The task: among 16 crystals that contain boron, find one with a formation energy of -1.275 eV/atom, give or take 0.040 eV/atom. Each candidate is calculated separately with PBE+D3(BJ), using Quantum ESPRESSO 7.5. We already know the mean atomic mass of every candidate, as listed below.

| candidate | structure | mean atomic mass (u) |
|---|---|---|
| AlB3P2N2 | Pmm2 | 18.7 |
| Ga2B4AsN5 | P3m1 | 27.3 |
| AlB3As4 | Imm2 | 44.9 |
| B7SbP8 | Imm2 | 27.8 |
| Al3B3As4P2 | Amm2 | 39.6 |
| LiBH8O7 | P-1 | 8.1 |
| GaB3P2N2 | P2_1/m | 24.0 |
| AlGa2B3As6 | Amm2 | 54.0 |
| InBBiAs | R3m | 102.4 |
| In2B2PN3 | P3m1 | 40.5 |
| Al4B4As3PN4 | P-6m2 | 28.9 |
| Al2GaB3As3N3 | P-62m | 35.2 |
| B4AsN3 | Pmm2 | 20.0 |
| AlB5Sb3N3 | C2 | 40.7 |
| GaB3PN3 | P3m1 | 21.9 |
| Ga2B2PN3 | P3m1 | 29.3 |

To choose the next candidate, we use a trend from earlier results for crystals that contain boron: where the mean atomic mass is higher, the formation energy is mostly higher too.

Our first calculation is for AlB5Sb3N3, and it gives a formation energy of 0.175 eV/atom. Too high a result points to a lower mean atomic mass, and LiBH8O7, at 8.1 u, is calculated next, yielding -1.281 eV/atom. This crystal fits the target, and the search is done.